## Strain along [0001] under uniaxial stress needed to reach a target effective hole mass for BaTiFe2O6 (R3)

At which strain along [0001] under uniaxial stress does the effective hole mass of BaTiFe2O6 (R3) reach 1.84 mₑ, within 0.01 mₑ? Calculations with r2SCAN in GPAW answer this. Runs are possible only at -1, 0, +1 and +2 %.

At +1 %, the first run gives 1.73 mₑ. With the value below target and no direction yet known, a run at -1 % follows and yields 1.83 mₑ. The target of 1.84 mₑ is met within the tolerance, and the search is complete after two runs.